Which share of In replaced by Al gives GaIn2Se2S (Cm) a formation energy of -0.585 eV/atom, to within 0.008 eV/atom? Calculations with PET-OMat-S+D3(BJ) in UPET are used to find out. Consider only 0, 25, 50, 75 and 100 %, since runs at any other setting are not possible here.

At 50 %, the calculation yields -0.630 eV/atom.

The result falls short of the target. With only one run the direction is unknown, so we calculate at 0 % as well and obtain -0.534 eV/atom.

The line through the two most recent results meets the target at roughly 27 %. Rounded to an available setting, this is 25 %, giving -0.581 eV/atom.

The result is within the tolerance of the target value, so no further run is needed. The search took three runs.